## A search among crystals of space group P4/mmm for a given volume per atom

The aim is to identify, among 11 crystals of space group P4/mmm, one with a volume per atom of 44.357 Å³ within 0.800 Å³. The candidates are calculated one after the other with PET-MAD-S 1.6 in UPET. For all candidates the mean atomic mass is known in advance. The values are given in the following table.

```
candidate,mean atomic mass (u)
Li2BrCl,32
Cs2NaInI6,117
NaCuICl,62
NbVC2,42
RbWAs2F,88
Ba4Ti5PbO15,49
Sc2GaN3,34
Hf2SeSF4,68
YAlN2,36
Zr4AgAu,112
SrCaPI,71
```

In earlier results for crystals of space group P4/mmm, the volume per atom mostly rises with the mean atomic mass, a higher mean atomic mass going with a larger volume per atom. This trend guides the selection. The search begins with NbVC2, and its volume per atom is found to be 10.304 Å³. This result is too low, so a crystal with a higher mean atomic mass is taken next: Cs2NaInI6, with a mean atomic mass of 117 u. It gives 44.683 Å³. The result lies within the tolerance of the target, so this is the crystal that was looked for, and the search is concluded after two runs.